Screening crystals of four elements for a target maximum zone-centre phonon frequency without LO shift

Which of these 13 crystals of four elements has a maximum zone-centre phonon frequency without LO shift of 212.1 cm⁻¹, within 20.0 cm⁻¹? We calculate the maximum zone-centre phonon frequency without LO shift one candidate at a time, using PET-MAD-S 1.6 in UPET. Known mean atomic mass for all candidates:

| candidate | mean atomic mass (u) |
|---|---|
| In3AuSb2Te2 (P-4m2) | 130 |
| Ta2CuAgS6 (Cmmm) | 73 |
| Y2ScGaN4 (P2/m) | 44 |
| GaInSbN (R3m) | 80 |
| Li2Mg2CS (P4mm) | 18 |
| AlIn2AsP2 (Cm) | 66 |
| SnPb2TeS2 (P3m1) | 121 |
| HfTi2Nb2N5 (R-3m) | 53 |
| WMoSiC (P3m1) | 80 |
| TaNb5AsP5 (Cm) | 73 |
| VW2Si3Ge3 (Cm) | 80 |
| CdSn2Pb2Te5 (P4mm) | 140 |
| Ge2Sn2Se3S (R-3m) | 81 |

The choice follows a trend seen in earlier results. For crystals of four elements, those with a higher mean atomic mass mostly have a lower maximum zone-centre phonon frequency without LO shift.

First candidate: Ta2CuAgS6. Its maximum zone-centre phonon frequency without LO shift is 422.3 cm⁻¹. The result is above target. We move to a higher mean atomic mass and pick SnPb2TeS2 (121 u). Result: 216.5 cm⁻¹. This is the crystal in question, and the search is done.